At what biaxial strain in the (001) plane does Nb3Sn (Pm-3n) reach a density of 9.027 g/cm³, to within 0.008 g/cm³? To find out, we run PET-OMAD-S calculations in UPET at several settings. You can choose from 0, +0.5, +1 and +1.5 %. Other settings cannot be run.

At 0 %, the first calculation comes out at 9.078 g/cm³. Running +1 % next gives 8.975 g/cm³. This setting was chosen because the value was too high and stretching a crystal usually lowers its density.

Going by a straight line through the two latest results, the target should be at roughly +0.50 %. So we take +0.5 %, the nearest available, and obtain 9.026 g/cm³. That is close enough to 9.027 g/cm³, and the search ends after three runs.

Here is the full list of runs described above, from first to last.

| strain (%) | density (g/cm³) |
|---|---|
| 0 | 9.078 |
| 1 | 8.975 |
| 0.5 | 9.026 |